## A crystal with a wanted band gap among crystals of two elements

The task is to find, among 11 crystals of two elements, a crystal whose band gap is 1.362 eV within 0.100 eV. Each candidate is computed in turn with SCAN in GPAW 26.7.0. Structural relaxation was not part of these runs: it had been done before with PBE.

The table gives the known mean atomic mass of the candidates.

<table>
<tr><th>candidate</th><th>mean atomic mass (u)</th></tr>
<tr><td>AlP (rock salt)</td><td>28.98</td></tr>
<tr><td>AlP (R-3m)</td><td>28.98</td></tr>
<tr><td>GeO2 (P3_221)</td><td>34.88</td></tr>
<tr><td>RhSi (P2_1/c)</td><td>65.50</td></tr>
<tr><td>GePb (P-3m1)</td><td>139.91</td></tr>
<tr><td>SnO2 (rutile)</td><td>50.24</td></tr>
<tr><td>WO3 (P4/nmm)</td><td>57.96</td></tr>
<tr><td>HfSi (Pnma)</td><td>103.29</td></tr>
<tr><td>BeO (wurtzite)</td><td>12.51</td></tr>
<tr><td>BP (wurtzite)</td><td>20.89</td></tr>
<tr><td>Li2Ag (R3m)</td><td>40.58</td></tr>
</table>

For crystals of two elements, a higher mean atomic mass mostly goes with a smaller band gap, as earlier results show. We use this to choose. A first calculation on SnO2 returns 1.252 eV. To bring the value up, the next candidate has a lower mean atomic mass: Li2Ag (40.58 u). It returns 0.000 eV. The value for Li2Ag went the wrong way, which shows that mean atomic mass alone does not decide the outcome. We go on. To bring the value up, the next candidate has a lower mean atomic mass: BP (20.89 u). It returns 1.325 eV. Here we have found the crystal in question, and no further run is needed.